The aim is to find the biaxial strain in the (0001) plane at which WS2 (P6_3/mmc) has an effective hole mass of 0.59 mₑ (within 0.01 mₑ), using rVV10 calculations carried out with the unnamed plane-wave code. Runs are restricted to -1.5, 0, +1.5 and +3 %.

The search begins at +1.5 %, where the result is 0.63 mₑ. Because the value is too high and one point alone gives no direction, the next run is placed at -1.5 %. It yields 0.74 mₑ. The linear estimate based on the last two runs is about +2.6 %. Running at the nearest available setting, +3 %, yields 0.59 mₑ. This lies within the tolerance, so the search ends here.

For reference, the runs discussed above are summarized below in chronological order.

| strain (%) | hole mass (mₑ) |
|---|---|
| 1.5 | 0.63 |
| -1.5 | 0.74 |
| 3 | 0.59 |